### Matching a target static permittivity among crystals of space group P1

The aim is to find, among 14 crystals of space group P1, one whose static permittivity is 5.3 within 0.2. Candidates are done one at a time, with r2SCAN in the unnamed plane-wave code.

The candidates and their band gaps from earlier calculations are listed in the table.

| candidate | band gap (eV) |
|---|---|
| GeSnSeS3 | 2.3 |
| Si9Ge3N16 | 4.6 |
| Zn4SiGe3N8 | 2.4 |
| KNaLi6Pb2O8 | 2.0 |
| TiSiGeSnO8 | 4.0 |
| CsK3Tl4O4 | 1.6 |
| Ag2H6SeSO10 | 2.3 |
| AlAgSiTeSe3 | 2.2 |
| GeSn3Se2S6 | 2.2 |
| Ti3GeN4O2 | 2.6 |
| Ge3SnSe2S6 | 2.4 |
| Si3GeN4O2 | 4.9 |
| Mg4SiGeSn2N8 | 2.6 |
| Al2Ga4As3P3 | 1.7 |

Earlier results for crystals of space group P1 show that a larger band gap mostly goes with a lower static permittivity. This guides the choice among the candidates.

First comes Ge3SnSe2S6, with a static permittivity of 8.5.

The result lies above the target. Next is TiSiGeSnO8, with a larger band gap of 4.0 eV. It gives 5.3.

This crystal meets the target of 5.3. The search stops here.